To find the biaxial strain in its plane that brings the mean nearest-neighbour distance of Mo2SeS3 (single layer) to 2.488 Å (within 0.001 Å), a series of GFN1-xTB calculations was run in tblite 0.8.0. Only the following settings can be checked: 0, +0.5, +1 and +2 %.

A first calculation at 0 % returns 2.472 Å. The value so far is too low. Since stretching a crystal usually moves its atoms apart, the next run moves to +1 %, which gives 2.480 Å. On a linear estimate the target lies at about +2.00 %. Running at the nearest available setting, +2 %, yields 2.489 Å. Since this is within tolerance, the search ends after three runs.

All runs described above are listed below in the order they were made.

| strain (%) | mean nearest-neighbour distance (Å) |
|---|---|
| 0 | 2.472 |
| 1 | 2.480 |
| 2 | 2.489 |